This section determines the biaxial strain in the (0001) plane at which the mean nearest-neighbour distance of Pb6O (P-31c) equals 2.531 Å to within 0.001 Å, using PBEsol calculations in VASP 6.6.1. Only the settings -3, -2, -1 and 0 % are accessible to the calculations.

A first calculation at 0 % gives 2.534 Å. The current value is too high. It is known that stretching a crystal usually moves its atoms apart. The search therefore moves to −1 %, which yields 2.531 Å. The result is within the tolerance, so the search is complete after two runs.